Selection of a crystal with a chosen density of states near the Fermi level from crystals of space group R3m that contain tin

The goal is a crystal with a density of states near the Fermi level of 0.33 states/eV per atom, within 0.01 states/eV per atom, from among 8 crystals of space group R3m that contain tin. Each candidate is computed separately using WC in SIESTA. The table gives the known mean atomic mass for every candidate.

| candidate | mean atomic mass (u) |
|---|---|
| NiCu4AgSn2 | 82 |
| CdSnTeSe | 109 |
| GeSn2C | 81 |
| Ag3Pd3Sn2 | 110 |
| SiGe6Sn | 73 |
| Si4Ge2SnC3 | 41 |
| Ni3Cu3Sn2 | 76 |
| ZnSnTeC | 81 |

In earlier results for crystals of space group R3m that contain tin, the mean atomic mass and the density of states near the Fermi level mostly rise together: a higher mean atomic mass comes with a higher density of states near the Fermi level. The search uses this. ZnSnTeC is calculated first and gives a density of states near the Fermi level of 0.14 states/eV per atom. This is too low, so a crystal with a higher mean atomic mass is next: Ag3Pd3Sn2, with 110 u. It gives 0.33 states/eV per atom. This crystal fulfils the condition. The search ends after two runs.